**Mean nearest-neighbour distance across crystals of space group Pmm2: locating a match**

Goal: a mean nearest-neighbour distance of 1.53 Å, with a tolerance of 0.04 Å. Candidates: 10 crystals of space group Pmm2. Method: PBE+D3(BJ) in VASP 6.6.1, one crystal per run. The mean atomic mass is already known for every candidate:

| candidate | mean atomic mass (u) |
|---|---|
| GaIn5Bi5Sb | 150.87 |
| B8AsPN6 | 17.28 |
| TaW3Se8 | 113.69 |
| W3SnSe4S4 | 92.86 |
| VMo3S8 | 49.61 |
| TaMo3S8 | 60.44 |
| TaVW2S8 | 71.34 |
| ZnBeTeSe | 70.24 |
| Al3B4AsN8 | 19.45 |
| La2HSe2I | 93.94 |

In earlier results on crystals of space group Pmm2, mean atomic masses and mean nearest-neighbour distances mostly rise together: a higher mean atomic mass, a larger mean nearest-neighbour distance. That guides the choice. The first candidate is ZnBeTeSe. Its mean nearest-neighbour distance comes out as 2.47 Å. Above target, so B8AsPN6 is chosen for its lower mean atomic mass of 17.28 u. It yields 1.52 Å. The search ends here, after two runs. This crystal is the one sought.